### Biaxial strain in the (001) plane as a means of setting the volume per atom of SiO2 (rutile)

Calculations with BKS in LAMMPS are used to locate the biaxial strain in the (001) plane at which the volume per atom of SiO2 (rutile) reaches 7.619 Å³ to within 0.010 Å³. Runs are limited to 0, +0.75, +1.5 and +2.25 %, and no intermediate settings are available.

The initial calculation at +1.5 % yields 7.791 Å³.

Physically, stretching a crystal usually gives it more volume. As the value so far is too high, the next run was made with 0 %, which yields 7.625 Å³.

With this, the target of 7.619 Å³ is met within the tolerance, and the search stops here.